**Finding a crystal with a given elastic constant C13 among crystals of space group R-3**

The question is this. Which of 12 crystals of space group R-3 has an elastic constant C13 of 65.0 GPa, within 3.0 GPa? The elastic constant C13 is calculated for one candidate at a time, with PET-OMat-S in UPET 0.3.1. We begin with known results. Earlier calculations provide the volume per atom of each candidate, as listed below.

| candidate | volume per atom (Å³) |
|---|---|
| NiPtF6 | 12.8 |
| Sr2LaFeO6 | 14.4 |
| NdMo6Te8 | 25.4 |
| La3Ni2 | 25.5 |
| VCr3Te6 | 24.8 |
| Li3SbSe3 | 23.4 |
| ZnSnO3 | 11.9 |
| MgSiO3 | 9.1 |
| ZnNiC2O6 | 9.6 |
| HfCoO3 | 11.7 |
| Ca2LaFeO6 | 13.7 |
| VTlO3 | 25.0 |

For crystals of space group R-3, earlier results indicate that the volume per atom and the elastic constant C13 tend to move in opposite directions. This informs which candidate to try.

1. The starting candidate is ZnNiC2O6. The value obtained is 68.7 GPa.
2. The result lies above the target. We therefore turn to a crystal with a larger volume per atom: HfCoO3, at 11.7 Å³. Its value is 88.7 GPa.
3. Contrary to the guide, HfCoO3 took us further from the target. Evidently the volume per atom does not decide everything. We go on. With the result too high, the search moves to Sr2LaFeO6, whose volume per atom is 14.4 Å³, a larger value. It yields 66.8 GPa.

The search is complete after three runs. This is the crystal sought.